This search goes through 12 crystals that contain aluminium, one at a time, until one shows a band gap of 3.2 eV within 0.1 eV. Method: PBE0 in PySCF 2.15.1. Structures were relaxed beforehand with r2SCAN. Candidates with their known mean atomic mass:

| candidate | structure | mean atomic mass (u) |
|---|---|---|
| Ga3AlN4 | P3m1 | 36.5 |
| Al2BSb3 | I-4m2 | 71.7 |
| Al3GaSb2As2 | Cmm2 | 68.0 |
| Al4SbAsP2 | P-42m | 45.8 |
| AlGaInAs3 | P3m1 | 72.7 |
| AlN | wurtzite | 20.5 |
| AlGaInSb3 | P3m1 | 96.1 |
| AlGaIn2Sb4 | P-4m2 | 101.7 |
| InAlN2 | Pmc2_1 | 42.5 |
| Al3P2N | P3m1 | 26.2 |
| AlIn3P4 | P-43m | 61.9 |
| AlGaInN3 | P3m1 | 42.3 |

Guide for the choice: in earlier results for crystals that contain aluminium, mean atomic mass and band gap mostly move in opposite directions, a higher mean atomic mass with a smaller band gap.

AlIn3P4 is calculated first and gives 2.7 eV.

That is below the target, so the next candidate should have a lower mean atomic mass: Al4SbAsP2, whose mean atomic mass is 45.8 u. It gives 1.8 eV.

The result for Al4SbAsP2 moved away from the target, against the rule of thumb, so the mean atomic mass is not all that counts. The search goes on. To raise the result, the next crystal has a lower mean atomic mass: AlN, at 20.5 u. Its calculation gives 6.5 eV.

A linear estimate from the last two results points to a mean atomic mass near 38.3 u. The closest remaining candidate is Ga3AlN4, at 36.5 u, which gives 4.3 eV.

The last two results give a linear estimate of about 44.5 u for the mean atomic mass. Among the remaining crystals InAlN2 is closest, at 42.5 u. It gives 3.2 eV.

This is the crystal sought, and the search ends.